For ZrAg (P4/nmm), the strain along [110] under uniaxial stress that brings the volume per atom to 18.938 Å³ within 0.020 Å³ was sought through calculations with LDA in SIESTA. Results can be obtained at 0, +1.2, +2.4 and +3.6 %, and at no other settings.

A first run was made at +1.2 % and gave 18.969 Å³. The result up to this point was too high. This, together with the fact that stretching a crystal usually gives it more volume, led to 0 % being calculated next, and 18.881 Å³ was obtained. Between 0 % and +1.2 %, two neighbouring settings, the target of 18.938 Å³ is passed, but neither result lies within the tolerance. The nearer one belongs to +1.2 % and amounts to 18.969 Å³. On a straight line between the two, the target would be reached at about +0.8 %.